Screening crystals of space group C2 for a target formation energy

Runs with r2SCAN in the unnamed plane-wave code are made on 11 crystals of space group C2, one candidate at a time, to find one with a formation energy of −2.94 eV/atom to within 0.10 eV/atom.

The volume per atom of each candidate is known from earlier calculations:

```
candidate      volume per atom (Å³)
LuInSi2O7                    12.253
TiC3O8                        8.854
Cd6TeS5                      26.823
Li4GeCO6                      9.763
AlGaCu2Se2S2                 20.024
GaAg2BSe2S2                  20.280
Hg2Ge2Sb3P                   28.982
ScAlSi2O7                    10.429
Mg3ZnTe2Se2                  28.716
Al3Ga2InSb4P2                26.855
YTiTa2O8                     11.391
```

For crystals of space group C2, earlier data show a higher formation energy mostly accompanying a larger volume per atom. That trend informs which candidate comes next. First up is Cd6TeS5, which gives −0.77 eV/atom. Above target, hence a candidate with a smaller volume per atom: YTiTa2O8, with 11.391 Å³, giving −3.28 eV/atom. On a straight line through the last two results, the target would lie at a volume per atom of roughly 13.481 Å³. Among the remaining candidates LuInSi2O7 comes closest, with 12.253 Å³. It gives −2.99 eV/atom. This crystal is the one sought, and the search ends.